# Search over biaxial strain in the (100) plane for a given volume per atom of TiSn3Se8 (C2/m)

Task: set the biaxial strain in the (100) plane so that the volume per atom of TiSn3Se8 (C2/m) is 25.681 Å³, within 0.030 Å³. Method: r2SCAN+D3(BJ). Program: VASP 6.6.1. Only the settings -1, 0, +1 and +2 % can be computed.

Start at 0 %. The run gives 25.274 Å³.

The value so far is too low. Since stretching a crystal usually gives it more volume, the next setting is +2 %. It gives 25.683 Å³. This lies within the tolerance. The search is complete after two runs.